### Finding the biaxial strain in the (0001) plane at which Ta2WMo2C5 (P3m1) reaches a given density

We want to find the biaxial strain in the (0001) plane that brings the density of Ta2WMo2C5 (P3m1) to 11.85 g/cm³, with a tolerance of 0.03 g/cm³, using PBEsol calculations in VASP 6.6.1. Only the settings 0, +1, +2 and +3 % are open to calculation, so the search proceeds over this list alone.

At 0 %, the starting point, the result is 12.44 g/cm³. At this stage the value is too high. It is known that stretching a crystal usually lowers its density, and so the setting +2 % should bring the value closer to the target. The run gives 12.05 g/cm³. A linear estimate from the last two points puts the target at roughly +3.0 %, so the next run is at +3 %, the nearest setting we can use. It yields 11.85 g/cm³. This falls within the tolerance, and with it the search ends after three runs in all.